**Which pressure gives BP (zinc blende) the elastic constant C12 we want?**

The task is to find the pressure at which BP (zinc blende) has an elastic constant C12 of 88.9 GPa, within 3.0 GPa. I use PBE in Quantum ESPRESSO 7.5 for the calculations. Keep in mind that the calculations cover just 0, 5, 10 and 20 GPa. Values in between were not computed.

I start at 0 GPa and get 72.8 GPa.

Too low on the first run, at a setting that cannot be pushed further: so the remaining candidates all lie on one side. The next run uses 5 GPa and gives 89.3 GPa.

This meets the target of 88.9 GPa within the tolerance, and the search stops.